## The strain along [0001] under uniaxial stress at which TiCrC2 (R-3m) reaches a given density

The task here is to find the strain along [0001] under uniaxial stress at which the density of TiCrC2 (R-3m) comes to 5.61 g/cm³, within 0.01 g/cm³. We answer it by calculation with PET-OMat-S in UPET. For this question the available settings are -3.6, -2.4, -1.2 and 0 %, and the answer must be drawn from among them.

At 0 %, the starting point, the result is 5.54 g/cm³.

It helps here to recall that stretching a crystal usually lowers its density. The value obtained so far is too low, so the next run uses −2.4 %, on the side this indicates, and yields 5.60 g/cm³. With this result inside the tolerance, the search is complete. It took two runs.